Finding the biaxial strain in the (0001) plane that gives SiSn7 (P3m1) the wanted volume per atom

The question is at which biaxial strain in the (0001) plane the volume per atom of SiSn7 (P3m1) comes to 34.318 Å³, within 0.050 Å³. It is settled by SevenNet-0 calculations run in SevenNet. The settings open to us are limited to -1.5, -0.75, 0, +0.75 and +1.5 %.

Starting at 0 %: 34.164 Å³. Stretching a crystal usually gives it more volume. With the current value too low, that points to +1.5 %, which gives 34.657 Å³.

A linear estimate from the last two runs points to about +0.47 %. The closest available setting, +0.75 %, gives 34.416 Å³. Search ends without a match. 34.318 Å³ lies between the results of the neighbours 0 % and +0.75 %, yet both miss the tolerance. +0.75 % comes closest at 34.416 Å³, and linear interpolation puts the target near +0.46 %.